## Finding the biaxial strain in the (001) plane that gives Hf3CN2 (C2/m) a target volume per atom

Target: a volume per atom of 11.50 Å³ ± 0.03 Å³ for Hf3CN2 (C2/m). The setting varied is biaxial strain in the (001) plane, and each run is an AM05 calculation in SIESTA 5.4.2. The available settings are limited to -3, -2, -1 and 0 %.

A first calculation at 0 % returns 11.68 Å³. It is known that stretching a crystal usually gives it more volume. As the value at this point was too high, −2 % was chosen next and returned 11.32 Å³. From a linear estimate the target should lie at roughly −1.0 %. The run is made at −1 %, the closest available setting, and returns 11.50 Å³. The result falls within the tolerance, which completes the search.